This section searches 11 crystals of space group P-3m1 for one whose formation energy is −2.12 eV/atom, within 0.09 eV/atom. Each candidate is calculated in turn with SevenNet-l3i5 in SevenNet. For every candidate, the mean atomic mass is known in advance. The values are as follows.

```json
[
  {"candidate": "In3Pd2", "mean atomic mass (u)": 111.46},
  {"candidate": "CdGe2Te3", "mean atomic mass (u)": 106.74},
  {"candidate": "Ba2SrSn3O9", "mean atomic mass (u)": 57.49},
  {"candidate": "Cr3NiPb4", "mean atomic mass (u)": 130.44},
  {"candidate": "ZrHf2C3", "mean atomic mass (u)": 80.71},
  {"candidate": "ZnCoTe2", "mean atomic mass (u)": 94.88},
  {"candidate": "ZrAlN2", "mean atomic mass (u)": 36.55},
  {"candidate": "CoCu2Ag3Sn6", "mean atomic mass (u)": 101.82},
  {"candidate": "Lu2YF9", "mean atomic mass (u)": 50.82},
  {"candidate": "Co2IrSi6", "mean atomic mass (u)": 53.18},
  {"candidate": "LiNbO2", "mean atomic mass (u)": 32.96}
]
```

Since earlier results for crystals of space group P-3m1 show a higher mean atomic mass mostly going with a higher formation energy, the mean atomic mass is used to guide the choice.

1. In3Pd2 is calculated first. Its formation energy is −0.48 eV/atom.
2. This is too high, so a crystal with a lower mean atomic mass is next: ZrHf2C3, whose mean atomic mass is 80.71 u. It gives −0.95 eV/atom.
3. This is above the target, and Lu2YF9 is chosen next for its lower mean atomic mass of 50.82 u. It yields −4.15 eV/atom.
4. With the value too low, a candidate with a higher mean atomic mass follows. Ba2SrSn3O9, whose mean atomic mass is 57.49 u, gives −2.18 eV/atom.

This crystal is the one that was looked for, and the search ends after four runs.